At which biaxial strain in the (11-20) plane does CdS (wurtzite) attain a strain normal to the plane of 1.47 % (tolerance 0.30 %)? This is addressed with PBEsol calculations performed in CP2K 2026.2. Calculations are available only at the following settings: -2.4, -1.2, +1.2 and +2.4 %.

The search starts at +2.4 %, giving -2.57 %. The current value is too low. Since a crystal that is stretched in a plane usually gets thinner across it, the next run uses +1.2 % and gives -1.32 %.

The linear estimate is -1.5 %. The nearest setting, -1.2 %, is calculated next and gives 1.41 %. As this is within tolerance of the target value, no further runs are needed.